Among 11 crystals of space group Pmc2_1, we seek one whose density is 4.974 g/cm³ within 0.300 g/cm³, calculating candidates one by one with r2SCAN in VASP 6.6.1. For each candidate, the mean atomic mass is available beforehand, as shown below.

| candidate | mean atomic mass (u) |
|---|---|
| AlCoNO | 29 |
| ZnCdSe2 | 84 |
| Ga2PN | 46 |
| GaIr2Ge | 132 |
| TaWSi2 | 105 |
| ScTaGa2Pd2 | 96 |
| AlGaPN | 35 |
| Al2PN | 25 |
| In2PN | 69 |
| In2AsP | 84 |
| B2PN | 17 |

Which candidate to try is decided with reference to crystals of space group Pmc2_1, for which earlier work shows that a higher mean atomic mass is mostly accompanied by a higher density.

First in line is GaIr2Ge, with a calculated density of 14.551 g/cm³.

Being too high, the result points towards a lower mean atomic mass. The choice falls on AlGaPN (35 u), which gives 3.896 g/cm³.

The two most recent results, taken as lying on a straight line, indicate a mean atomic mass of approximately 45 u. Ga2PN, with 46 u, is closest to this and yields 4.964 g/cm³.

This is the crystal that was sought, and the search ends after three runs.